Target: a Debye temperature of 348.22 K within 9.00 K, among 12 crystals that contain magnesium. Each candidate is calculated in turn with PET-MAD-S 1.6 in UPET.

The mean nearest-neighbour distance of the candidates, from earlier calculations:

| candidate | structure | mean nearest-neighbour distance (Å) |
|---|---|---|
| Mg6AlSn | P-6m2 | 3.0872 |
| Mg4CdSe2S3 | R3m | 2.4911 |
| Mg2AsBr | R3m | 2.5492 |
| Mg5Cd | P-62m | 3.1070 |
| Mg3Be2Se4S | I-4m2 | 2.3897 |
| Mg4SiGe3N8 | P1 | 1.8749 |
| Mg3GaC | Pm-3m | 2.3657 |
| Sr3CaMg8 | P3m1 | 3.3691 |
| Mg3AlBS6 | Pmn2_1 | 2.1581 |
| Na2Mg2CS | P4mm | 2.4623 |
| Mg2Pb | CdI2 type | 3.1575 |
| Mg5AlIn | C2/m | 2.8883 |

Previous results for crystals that contain magnesium mostly pair a larger mean nearest-neighbour distance with a lower Debye temperature, and candidates are chosen accordingly. Candidate 1 is Mg4SiGe3N8, with a Debye temperature of 712.63 K. The result is too high, which points to a larger mean nearest-neighbour distance. The next candidate is therefore Mg6AlSn, with a mean nearest-neighbour distance of 3.0872 Å, and it gives 321.02 K. Since the result falls short, the next pick has a smaller mean nearest-neighbour distance: Mg5AlIn at 2.8883 Å, yielding 346.93 K. Close enough to 348.22 K, so this is the crystal sought.